### On the biaxial strain in the (0001) plane required for a prescribed minimum direct gap of Ge3N4 (P6_3/m)

At which biaxial strain in the (0001) plane does the minimum direct gap of Ge3N4 (P6_3/m) come to 2.08 eV, within 0.02 eV? This is determined from PBE calculations carried out in CP2K. The available runs are restricted to -1.5, -1, -0.5 and 0 %, and no intermediate settings can be computed.

The search begins at -0.5 %, where the value is 1.88 eV.

The value falls short of the target. Since one run does not indicate the direction of change, a second calculation is made at 0 %. It gives 1.77 eV.

A linear estimate from the last two runs gives about -1.41 %. Since -1.5 % is the nearest available setting, it is used next, yielding 2.09 eV.

The target, 2.08 eV, is thus reached within the tolerance after three runs.

The table below lists every run from the preceding description, ordered by time of execution.

| strain (%) | minimum direct gap (eV) |
|---|---|
| -0.5 | 1.88 |
| 0 | 1.77 |
| -1.5 | 2.09 |